Among 11 crystals that contain silicon, we look for one with a maximum zone-centre phonon frequency without LO shift of 441.19 cm⁻¹, within 10.00 cm⁻¹. The maximum zone-centre phonon frequency without LO shift is calculated with PET-OMat-S in UPET 0.3.1 for one candidate after another. Earlier calculations have already provided the mean nearest-neighbour distance for all candidates. They are collected in the following table.

| candidate | structure | mean nearest-neighbour distance (Å) |
|---|---|---|
| TiMnSi2 | Pmn2_1 | 2.4289 |
| Co3Ni2Si10 | I4/mmm | 2.3139 |
| Si5Ge3Sn3C5 | R3m | 2.0917 |
| Co2Pd2RuSi5 | P4mm | 2.4874 |
| In2Si | antifluorite | 2.9377 |
| Co4NiSi10 | I4/mmm | 2.3121 |
| Si3Ge | R3m | 2.3792 |
| HfAlSiC | R3m | 2.3161 |
| Ti2VSi5Ge | I4mm | 2.6280 |
| GaFe6Si | R-3m | 2.4106 |
| HfNbSiGe | P2_1/m | 2.5909 |

To choose the next candidate, we use a trend seen in earlier results for crystals that contain silicon: where the mean nearest-neighbour distance is larger, the maximum zone-centre phonon frequency without LO shift is mostly lower.

First we calculate Si3Ge and find 485.06 cm⁻¹. The result is above the target. We therefore try TiMnSi2, with a larger mean nearest-neighbour distance of 2.4289 Å, and obtain 445.94 cm⁻¹. That is close enough to the target of 441.19 cm⁻¹, so this crystal is our answer.